Using VASP and PBEsol, we look for the share of As replaced by P at which the calculated mean nearest-neighbour distance of Cu4BiAs3S4 (Pm) equals 2.240 Å, allowing a deviation of 0.004 Å. Only 0, 33.3, 66.7 and 100 % are available as settings for the runs, and any answer must be chosen from among them.

At 100 %, where we start, the calculation gives 2.216 Å.

Run one took an extreme setting and fell short. Settings on one side are all that is left. Trying 33.3 % gives 2.264 Å.

A straight line through the last two runs reaches the target at about 67 %. The nearest available setting is 66.7 %, and it gives 2.240 Å.

This meets the target of 2.240 Å within the tolerance, and the search is complete.

The table below lists every run described above, in the order in which it was carried out.

```
share replaced (%)  mean nearest-neighbour distance (Å)
100                                               2.216
33.3                                              2.264
66.7                                              2.240
```